For ZnS (zinc blende), the pressure giving a mean nearest-neighbour distance of 2.2319 Å within 0.0040 Å is located with PBEsol calculations in Quantum ESPRESSO 7.5. Calculations are available only at 0, 3, 6, 9 and 12 GPa.

The calculation at 3 GPa comes first and gives 2.2906 Å.
6 GPa is chosen next because the value is too high and pressure usually brings the atoms closer together. It gives 2.2677 Å.
A straight line through the last two runs reaches the target at about 10.7 GPa. The nearest available setting, 12 GPa, gives 2.2294 Å.
This lies within tolerance, so the search stops after three runs.